This entry looks for the share of Hf replaced by Zr at which Hf3SeS5 (single layer) has an electron affinity of 5.31 eV, within 0.01 eV. The runs use PBEsol in VASP 6.6.1. Calculations can be run at 0, 33.3, 66.7 and 100 % and at no other settings.

First run: 5.22 eV at 33.3 %. The value is below the target. A second run at 100 % is needed to find the direction. It gives 5.31 eV. This lies close enough to the target of 5.31 eV. The search stops after two runs.